To find the biaxial strain in the (0001) plane at which ZrTi2 (P6/mmm) has a mean nearest-neighbour distance of 2.784 Å (within 0.001 Å), I ran PBEsol calculations in GPAW 26.7.0. Only 0, +0.5, +1 and +1.5 % are available as settings for the runs.

The first run, at 0 %, gives 2.782 Å. So far the value is too low. The next setting follows from the fact that stretching a crystal usually moves its atoms apart, which points to +1 %. Its result is 2.794 Å. Since the results at 0 % and +1 % bracket the target, I ran +0.5 % next, which lies between them. It gives 2.788 Å. There is no setting between 0 % and +0.5 %, and the target of 2.784 Å sits between their results without either being within the tolerance. The closest is 0 %, giving 2.782 Å. A linear estimate for the target is about +0.17 %.